### Searching films that contain cobalt for a target density of states near the Fermi level

Among 12 films that contain cobalt, we look for one with a density of states near the Fermi level of 0.93 states/eV per atom within 0.03 states/eV per atom. PBE calculations in VASP handle one candidate after the other. Earlier calculations give the mean nearest-neighbour distance of each candidate, listed below.

| candidate | crystal structure | film | mean nearest-neighbour distance (Å) |
|---|---|---|---|
| Fe4Co(001) | I4/mmm | 21.4 Å | 2.451 |
| ZrHfCo4Si4(010) | C2/m | 5.6 Å | 2.335 |
| Co5Ni2(0001) | – | 14 Å, Ni at the surface | 2.462 |
| Al2CoRu(110) | Heusler | 4.2 Å | 2.519 |
| CoPtSeO(11-20) | R3m | 4.7 Å | 2.020 |
| CoB(001) | Pnma | 5.9 Å | 1.887 |
| CoRh(11-20) | WC type | 9.3 Å | 2.501 |
| Fe2CoNi2(001) | – | 13 Å, Co at the surface | 2.464 |
| CoIrRu(100) | Imm2 | 4.0 Å | 2.467 |
| CoAuSi4(11-20) | R-3m | 3.9 Å | 2.291 |
| Ta2Co(101) | I4/mcm | 5.8 Å | 2.521 |
| Co3Ir(110) | Cmc2_1 | 4.4 Å | 2.445 |

Earlier results for films that contain cobalt show that those with a larger mean nearest-neighbour distance mostly have a higher density of states near the Fermi level. This guides the choice among the candidates.

CoPtSeO(11-20) comes first and gives a density of states near the Fermi level of 0.97 states/eV per atom.

Since the value is too high, we move to a smaller mean nearest-neighbour distance and calculate CoB(001) (1.887 Å), which yields 0.92 states/eV per atom.

This crystal reaches the target of 0.93 states/eV per atom within the tolerance, and the search stops.